# Biaxial strain in the (001) plane needed for Si5SnC6 (Cm) to reach a target density

At which biaxial strain in the (001) plane does the density of Si5SnC6 (Cm) come to 4.083 g/cm³, within 0.009 g/cm³? GFN1-xTB calculations in tblite were used to find out. Runs were restricted to -3.6, -2.4, -1.2 and 0 %.

A first calculation at 0 % returned 3.953 g/cm³. The last result was too low. The next setting, -1.2 %, was chosen on the side indicated by the fact that stretching a crystal usually lowers its density. It gave 4.016 g/cm³.

A straight-line estimate through the last two results gave roughly -2.5 %. Rounded to the nearest available setting, -2.4 %, this yielded 4.079 g/cm³. This was within the tolerance, and the search ended after three runs.